This entry identifies which of 12 crystals of space group I-4 has a formation energy of -2.662 eV/atom, within 0.100 eV/atom. It calculates the formation energy for one candidate at a time with r2SCAN in VASP.

For each candidate, the mean nearest-neighbour distance is already known from earlier calculations:

| candidate | mean nearest-neighbour distance (Å) |
|---|---|
| ScHf2TaO8 | 1.997 |
| Mg2SiGeAs4 | 2.432 |
| Cd4TeSeS2 | 2.603 |
| ZrHf2TiO8 | 1.972 |
| Mg2VGaP4 | 2.347 |
| Ag2HgI4 | 2.844 |
| Be2GeSnBi4 | 2.605 |
| Zr2NbVO8 | 1.957 |
| LuV2BiO8 | 1.836 |
| BaCaWPbO6 | 2.120 |
| ZnCu2GeSe4 | 2.406 |
| Ga2HgS4 | 2.327 |

In earlier results for crystals of space group I-4, the formation energy is mostly higher when the mean nearest-neighbour distance is larger. The candidates are chosen with this in mind.

A calculation for Mg2SiGeAs4, the first candidate, gives a formation energy of -0.396 eV/atom.

That is too high, so the next candidate has a smaller mean nearest-neighbour distance: Zr2NbVO8, with a mean nearest-neighbour distance of 1.957 Å. It gives -3.288 eV/atom.

A linear estimate from the last two results places the target near a mean nearest-neighbour distance of 2.060 Å. The closest candidate left is BaCaWPbO6, at 2.120 Å, which yields -2.637 eV/atom.

With this match, the search concludes after three runs.